Our question concerns SnSeS (Cm): for which strain along [010] under uniaxial stress is its volume per atom equal to 23.864 Å³, within a tolerance of 0.020 Å³? We answer it by calculation, using VASP 6.6.1 with PBE+D3(BJ). The available settings are limited to -2, -1, 0, +1 and +2 %, and the answer must be sought among these.

We begin at 0 % and obtain 24.062 Å³. The current value is too high. From physics we expect the following: stretching a crystal usually gives it more volume. Following this, we continue with -2 % and obtain 23.857 Å³. This lies within the tolerance, and we stop the search at this point. Interpolating between the calculated points, we expect exactly 23.864 Å³ at about -1.93 %.